The question addressed here is which of 13 crystals that contain zinc reaches a bulk modulus of 16.6 GPa, with a tolerance of 2.0 GPa. It is answered by calculating the bulk modulus with PET-OMat-S in UPET, candidate by candidate. The table below shows the volume per atom of each candidate, as obtained in earlier calculations.

```
candidate     structure  volume per atom (Å³)
Zn2CdHgS4          P3m1                 23.29
Zn2AlAuTe4        I-42m                 30.20
Zn7Cu3               C2                 13.59
MgZnHg2S4          P3m1                 24.20
K4MnZnTe4          I222                 37.12
Zn2SiSnP4           I-4                 21.20
ZnHg2Te2S          P3m1                 31.19
ZnAlSbTe            R3m                 29.90
La2Zn3Pd4Ge3     P6/mmm                 18.89
ZnNi2Ge         Heusler                 12.26
ZnCu2GeSe4          I-4                 22.54
Zn5HgSe2S4         P3m1                 22.37
MgZn5Te3Se3        P3m1                 27.22
```

For crystals that contain zinc, previous results show a tendency for the bulk modulus to be lower where the volume per atom is larger. This is used to guide the search.

Calculated first, ZnNi2Ge gives a bulk modulus of 146.1 GPa. That is too high, so the next candidate has a larger volume per atom: K4MnZnTe4, at 37.12 Å³. It gives 16.5 GPa. The deviation from the target is within the tolerance, which identifies this crystal as the one sought.